This part looks for the pressure that gives Si5Ge (Pmma) a volume per atom of 19.831 Å³, within 0.040 Å³. All runs use Tersoff in LAMMPS 22 Jul 2025. The workflow supports runs at 0, 1.5, 3 and 4.5 GPa and at no other settings.

The first run, at 0 GPa, gives 20.436 Å³. The value so far is too high. Since pressure lowers the volume per atom, the next setting to try is 1.5 GPa, which gave 20.122 Å³.

From a straight line through the two latest points, the target should lie near 2.9 GPa. At 3 GPa, the nearest available setting, we get 19.832 Å³. That is within the tolerance, so the search stops here.